Here we have 10 crystals of three elements, and we look for one with a formation energy of -0.39 eV/atom, within 0.09 eV/atom. The formation energy is calculated for one candidate at a time with SevenNet-l3i5+D3(BJ) in SevenNet 0.13.0.

Each candidate's volume per atom is known from earlier calculations, as shown in this table:

| candidate | volume per atom (Å³) |
|---|---|
| TiSiS4 (P-4m2) | 21.91 |
| GaAlAs2 (P1) | 22.94 |
| BiSbTe3 (P2/m) | 32.50 |
| Zn3In2S6 (P3m1) | 21.53 |
| Mg2ZnO3 (P2_1/m) | 9.53 |
| BiSbTe3 (R3m) | 32.46 |
| MoTeS (R3m) | 20.27 |
| HgIF (P-4m2) | 28.26 |
| Zn3PbTe4 (P-43m) | 32.07 |
| ScAgO2 (R-3m) | 13.85 |

Earlier results tell us something useful about crystals of three elements: when the volume per atom is larger, the formation energy is mostly higher as well. This guides which candidate we pick.

Our first candidate, MoTeS, gives -0.57 eV/atom.

That is too low, so next we try a crystal with a larger volume per atom: TiSiS4, whose volume per atom is 21.91 Å³. It gives -0.88 eV/atom.

The result for TiSiS4 moved away from the target, against the rule of thumb. So the volume per atom does not decide everything here, and we carry on with the search. To bring the value up, we go to a crystal with a larger volume per atom: GaAlAs2, at 22.94 Å³. This gives -0.38 eV/atom.

So this is the crystal we were looking for, and the search stops here after three runs.